Which of 11 films that contain sulfur has a surface energy of 0.35 J/m², within 0.05 J/m²? To answer this, the surface energy of one candidate after another is calculated with PBE in Quantum ESPRESSO. The table below gives the mean nearest-neighbour distance of each candidate, taken from earlier calculations.

```
candidate        crystal structure    film  mean nearest-neighbour distance (Å)
KMnS2(001)                    C2/c   7.3 Å                               2.4547
SnPb2S3(010)                P2_1/m   4.2 Å                               2.6803
OsS2(001)                     Pa-3  11.3 Å                               2.2794
Cu2SnS3(010)                    Cc   5.8 Å                               2.3005
Cd5Te4S(11-20)                 R3m   4.6 Å                               2.7009
PbSnS2(110)                 Pmc2_1   8.9 Å                               2.6458
MnS(001)                 rock salt  10.2 Å                               2.5309
Hf2S(10-10)               P6_3/mmc   5.9 Å                               2.5419
Zn5Te2SeS2(010)               Imm2   8.2 Å                               2.4339
CdPbSeS(11-20)                 R3m   4.1 Å                               2.5940
Rh2S3(0001)                   R-3c   7.9 Å                               2.2860
```

Earlier results for films that contain sulfur show that those with a larger mean nearest-neighbour distance mostly have a lower surface energy. This trend guides the choice of the next candidate.

1. We begin with Zn5Te2SeS2(010), for which the calculation gives 0.27 J/m².
2. Since the last result is too low, Cu2SnS3(010) is chosen next for its smaller mean nearest-neighbour distance of 2.3005 Å. The calculation gives 0.38 J/m².

This crystal is therefore the one that was looked for, and the search ends here.